Out of 10 crystals of space group P-6m2 that contain sulfur, we want one whose density of states at the Fermi level comes to 0.51 states/eV per atom, with a tolerance of 0.04 states/eV per atom. The density of states at the Fermi level is computed with PBE+D3(BJ) in VASP 6.6.1, one candidate after another.

We start from the mean nearest-neighbour distance of each candidate, which earlier calculations provide. The table shows the values.

| candidate | mean nearest-neighbour distance (Å) |
|---|---|
| TaMoSe2S2 | 2.4965 |
| NbTeS | 2.6376 |
| WSnSe2S2 | 2.6087 |
| TaTeS | 2.6408 |
| NbWSe2S2 | 2.5010 |
| ReMoSe2S2 | 2.4689 |
| TiMoS4 | 2.4082 |
| PtTeS | 2.5934 |
| ReTeS | 2.5542 |
| NbMoSe2S2 | 2.4856 |

Among crystals of space group P-6m2 that contain sulfur, a larger mean nearest-neighbour distance mostly goes with a higher density of states at the Fermi level, according to earlier results. That helps us decide which candidate to try. The search begins with TiMoS4. Its density of states at the Fermi level is 0.23 states/eV per atom. The value is below the target, so we go to a larger mean nearest-neighbour distance. ReMoSe2S2, with 2.4689 Å, gives 0.40 states/eV per atom. From a straight line through the last two results, the target should sit at a mean nearest-neighbour distance of about 2.5082 Å. NbWSe2S2, with 2.5010 Å, is the nearest remaining candidate and gives 0.51 states/eV per atom. This is the one we were looking for, found after three runs.